The volume per atom of Al2GaInO6 (R3) was to be brought to 9.62 Å³, within 0.01 Å³, by choice of the strain along [0001] under uniaxial stress. The runs used r2SCAN+D3(BJ) in the unnamed code. Runs were possible only at the following settings: -2, -1, 0, +1 and +2 %.

The first run, at 0 %, gave 9.68 Å³. With the value so far too high, the search moved to the side indicated by the physics, because stretching a crystal usually gives it more volume. The run at −2 % gave 9.57 Å³. A straight line through the last two runs reached the target at about −1.1 %. The nearest setting available, −1 %, gave 9.62 Å³. This was close enough to 9.62 Å³, and the search was closed after three runs.